This search concerns ZrTi2MoN4 (R3m). We want the pressure at which its lattice parameter c is 30.2855 Å, within 0.0100 Å. All runs use CHGNet 0.3.0 in the chgnet package. Only the settings 0, 1.5, 3 and 4.5 GPa can be used for the runs.

First we calculate at 0 GPa. This gives 30.3512 Å. The current value is too high. Because pressure usually shortens the lattice parameters, the next setting is 3 GPa. This run gives 30.2117 Å. From the last two runs, a straight line points to about 1.4 GPa. We use 1.5 GPa, the nearest available setting. The result is 30.2789 Å. This lies within the tolerance. The search took three runs.